Among 9 zirconium-doped crystals that contain germanium, one with a substitution energy of −0.885 eV within 0.060 eV is searched for. Each candidate is calculated in turn with PET-OMat-S using UPET. Earlier calculations give the following values of change in volume per atom for the candidates.

| candidate | crystal structure | defect | change in volume (%) |
|---|---|---|---|
| La3ScGe3 | P-6m2 | Zr-doped, cell of 28 atoms | 0.40 |
| Ti3GeC2 | P6_3/mmc | Zr-doped, cell of 48 atoms | 1.16 |
| Ge3N4 | Fd-3m | Zr-doped, cell of 28 atoms | 3.28 |
| Ti4Si7Ge | C2 | Zr-doped, cell of 24 atoms | 2.34 |
| Hf3Ge2 | P4/mbm | Zr-doped, cell of 30 atoms | 0.19 |
| Ti2Si3Ge | C2 | Zr-doped, cell of 36 atoms | 1.54 |
| HfGeO4 | I4_1/a | Zr-doped, cell of 24 atoms | 0.48 |
| YAuGe | P6_3mc | Zr-doped, cell of 24 atoms | −1.28 |
| W3Si5Ge | Fmm2 | Zr-doped, cell of 27 atoms | 2.07 |

The choice is guided by a trend seen in earlier results for zirconium-doped crystals that contain germanium: as the change in volume per atom rises, the substitution energy mostly falls. Zr-doped La3ScGe3 is calculated first, giving 0.635 eV. This is too high, so a crystal with a larger change in volume per atom is taken next: Zr-doped Ti4Si7Ge, with 2.34 %. It gives 0.184 eV. Too high. A larger change in volume per atom is chosen next, that of Zr-doped Ge3N4 (3.28 %), which yields −2.086 eV. The search is recorded as unsuccessful after three runs. The change in volume per atom of the wanted crystal should lie between 2.34 % and 3.28 %, as inferred from the results and the rule that guided the search. Among the untried candidates, none has a change in volume per atom in that range. Of the computed crystals, Zr-doped Ti4Si7Ge came closest, at 0.184 eV.